**A screen of crystals that contain germanium for a chosen band gap**

We screened 11 crystals that contain germanium for a band gap of 1.14 eV, within 0.04 eV, by calculating one candidate at a time with WC in SIESTA. Prior to these calculations, the structures were relaxed with PBEsol. The table below gives the known mean atomic mass of each candidate.

```
candidate,mean atomic mass (u)
Si4GeC5 (R3m),24.5
Ti3Co3SiGe2 (P-6),54.9
SiGe2Sn (P3m1),73.0
Pt2SiGe (Pmc2_1),122.7
ZrGe3O8 (Pmmm),36.4
GeC (P-6m2),42.3
CdGe2SnSb4 (Cm),107.9
Si2GeSn3N8 (Imm2),42.6
GeSiC2 (P31m),31.2
Si2GeSnO8 (P-1),31.3
GePb2C (R3m),124.8
```

Among crystals that contain germanium, a higher mean atomic mass had mostly gone with a smaller band gap in earlier results, and this was used to select the next candidate.

1. The search started with Ti3Co3SiGe2 and obtained 0.00 eV.
2. The value lay below the target, and the search moved to a lower mean atomic mass. The candidate Si4GeC5, with a mean atomic mass of 24.5 u, gave 1.11 eV.

The search among crystals ended here, as this candidate matched the target within the tolerance.